Finding the biaxial strain in the (0001) plane that gives ZrS2 (CdI2 type) the wanted density

For ZrS2 (CdI2 type), I look for the biaxial strain in the (0001) plane that brings the density to 3.895 g/cm³, with a tolerance of 0.006 g/cm³. Each run is a PBE+D3(BJ) calculation in GPAW. For this question, I am limited to 0, +0.5, +1 and +1.5 %.

A run at 0 % comes first, and it yields 3.968 g/cm³. My result is too high at this point. Since stretching a crystal usually lowers its density, the next setting should be +0.5 %. It gives 3.937 g/cm³. Fitting a straight line through the two latest runs, I estimate +1.18 %. At +1 %, the closest setting available, the value is 3.906 g/cm³. The change was in the right direction, though not large enough. A run further on, at +1.5 %, yields 3.876 g/cm³. The search ends without a match. +1 % and +1.5 % are neighbouring settings whose results bracket 3.895 g/cm³, yet both miss the tolerance. I report +1 % as the closest, at 3.906 g/cm³, and a linear interpolation puts the target near +1.18 %.